Target: an effective electron mass of 0.62 mₑ, within 0.02 mₑ. Candidates: 13 crystals that contain arsenic. Method: r2SCAN in GPAW 26.7.0, one candidate per run. For each candidate, the minimum direct gap from earlier calculations is as follows:

| candidate | minimum direct gap (eV) |
|---|---|
| B3AsP2 (I-4m2) | 1.26 |
| Tl2SnAs2S6 (P-3) | 1.36 |
| AlInAsP (Pm) | 1.48 |
| CdAg2HgAs2S6 (P1) | 1.74 |
| CsCa4AsO3 (P-6m2) | 2.23 |
| Al4As3P (Pmm2) | 1.78 |
| Al2BSbAs2 (I-4m2) | 0.56 |
| K2SnBiAsS6 (P3) | 1.81 |
| BaCdAsF (P4/nmm) | 1.32 |
| Al2B3As5 (C2) | 1.94 |
| Al2In4Sb3As3 (C2) | 0.63 |
| GaAl3As4 (Cm) | 1.49 |
| CuSiAsS (R3m) | 0.61 |

For crystals that contain arsenic, earlier results show minimum direct gap and effective electron mass mostly rising together. A larger minimum direct gap therefore points to a larger effective electron mass. First calculated is CuSiAsS: 0.25 mₑ. Below the target. Next is K2SnBiAsS6, whose minimum direct gap is larger at 1.81 eV, giving 0.61 mₑ. After two runs, K2SnBiAsS6 gives 0.61 mₑ, meeting the target.